Which of 13 films with (11-20) faces has an ionisation energy of 4.77 eV, to within 0.05 eV? The ionisation energy is calculated with PBE+D3(BJ) in CP2K, one candidate at a time. The structures had been relaxed beforehand with PBEsol.

Earlier calculations give the band gap of each candidate, as listed below.

| candidate | crystal structure | film | band gap (eV) |
|---|---|---|---|
| Al3P2N(11-20) | P3m1 | 7.2 Å | 1.593 |
| CdZnS2(11-20) | R3m | 7.9 Å | 2.055 |
| Cd5TeSeS3(11-20) | R3m | 6.4 Å | 1.644 |
| InGaZnO4(11-20) | R3m | 8.3 Å | 1.413 |
| Hg2TeSe(11-20) | P3m1 | 11.2 Å | 0.671 |
| Mg2AsI(11-20) | R3m | 6.6 Å | 1.468 |
| GaIn2N3(11-20) | P3m1 | 6.8 Å | 0.771 |
| MgZn2O3(11-20) | P3m1 | 4.8 Å | 1.966 |
| NaLiCl2(11-20) | R-3m | 11.3 Å | 4.717 |
| ZnSiP2(11-20) | P3m1 | 3.7 Å | 1.577 |
| AlGaInAs3(11-20) | P3m1 | 4.1 Å | 1.700 |
| In2SbAs(11-20) | R3m | 11.2 Å | 0.598 |
| In2SbP(11-20) | R3m | 4.4 Å | 1.490 |

Earlier results suggest a rule for films with (11-20) faces. Those with a larger band gap mostly show a higher ionisation energy, and the next candidate is picked accordingly.

First candidate: In2SbAs(11-20). It gives 4.58 eV. That is too low, so next comes a crystal with a larger band gap: GaIn2N3(11-20), at 0.771 eV. It gives 5.30 eV. Since the value is too high, Hg2TeSe(11-20) is chosen for its smaller band gap of 0.671 eV. Its result is 5.03 eV. The search ended without a match. The results so far and the rule guiding the search put the band gap of the wanted crystal between 0.598 eV and 0.671 eV. No untried candidate falls in that range. The closest result was that of In2SbAs(11-20), at 4.58 eV.